Which of 14 crystals that contain carbon has a band gap of 2.6 eV, within 0.2 eV? The band gap is calculated for one candidate at a time with HSE06@PBE in GPAW. Before these calculations, the crystal structures had been relaxed with PBE.

The mean atomic mass of each candidate is already known and is listed below.

| candidate | structure | mean atomic mass (u) |
|---|---|---|
| ZrSiC2 | Cm | 36 |
| Y2C2N4O | C2/c | 30 |
| MgZnB4C4 | P2/m | 18 |
| NaLiMgC2O6 | R3 | 16 |
| Si3GeC4 | R3m | 26 |
| Si5SnC6 | P31m | 28 |
| Mg2SiCO6 | R32 | 18 |
| Al2CS | P3m1 | 25 |
| Ca4CSI2 | C2/m | 57 |
| GeSnC14 | P-4m2 | 22 |
| SiGeC2O8 | P1 | 21 |
| Li4GeCS6 | Cm | 25 |
| KCaCO3F | P-6m2 | 23 |
| GeC2O6 | C222 | 21 |

Among crystals that contain carbon, a higher mean atomic mass has mostly gone together with a smaller band gap in earlier results. The search uses this as a guide. The first run is for Si3GeC4 and gives 2.1 eV. Because the last result falls short of the target, KCaCO3F is taken next for its lower mean atomic mass of 23 u. Its result is 6.1 eV. Because the last result exceeds the target, Al2CS is taken next for its higher mean atomic mass of 25 u. Its result is 2.6 eV. The deviation is within the tolerance. The crystal sought has therefore been found after three runs.